Adjusting the density of RuWCN (P-6m2) by varying the pressure

We wish to determine the pressure that brings the density of RuWCN (P-6m2) to 12.931 g/cm³, to within 0.020 g/cm³. The calculations are made in VASP with PBEsol. The calculations can be carried out only at the following settings: 0, 3, 6, 9 and 12 GPa.

Our starting point is 6 GPa, which gives 13.106 g/cm³. The value so far is too high. We know that pressure raises the density, so the next setting to try is 0 GPa. It gives 12.890 g/cm³. The runs at 0 GPa and 6 GPa lie on either side of the target. We therefore choose 3 GPa, which lies between them, and obtain 13.000 g/cm³. At this stage we have tried the neighbouring settings 0 GPa and 3 GPa. The target of 12.931 g/cm³ lies between their results, but neither falls within the tolerance, so the search stops here. The nearest result belongs to 0 GPa and equals 12.890 g/cm³. A linear estimate places the target at roughly 1.1 GPa.